Using PET-OMat-S in UPET, the strain along the line at right angles to a shortest lattice vector under uniaxial stress is varied until the film height of GeBi2Te2S2 (single layer) lies within 0.010 Å of 10.882 Å. The available settings were limited to 0, +0.8, +1.6 and +3.2 %.

A first run is made at 0 % and gives 10.943 Å. With the first setting already at the limit of the range and its result too high, every remaining candidate lies on one side. Next in line is +0.8 %, with a result of 10.913 Å. According to a straight line through the two latest runs, the target should be met near +1.63 %. The nearest setting, +1.6 %, gives 10.862 Å. The search ends without a match. Settings +0.8 % and +1.6 % are neighbours and their results bracket 10.882 Å, yet both fall outside the tolerance. Of the two, +1.6 % comes closest at 10.862 Å. Linear interpolation puts the target at about +1.29 %.